Which strain along [100] under uniaxial stress gives the target mean nearest-neighbour distance in TaNbAsP (Imm2)

The question is what strain along [100] under uniaxial stress brings the mean nearest-neighbour distance of TaNbAsP (Imm2) to 2.5705 Å, give or take 0.0010 Å. It is settled by PBE calculations in CP2K. Runs are possible only at -1, 0, +1 and +2 %.

A first run is made at 0 %. It gives 2.5683 Å. The value so far is too low. Since stretching a crystal usually moves its atoms apart, the next setting is +1 %, on the side this points to. It gives 2.5738 Å. The search ends without a match. 0 % and +1 % are neighbours among the available settings, and their results bracket 2.5705 Å, yet both fall outside the tolerance. The closer one is 0 %, with 2.5683 Å. Linear interpolation puts the target at about +0.4 %.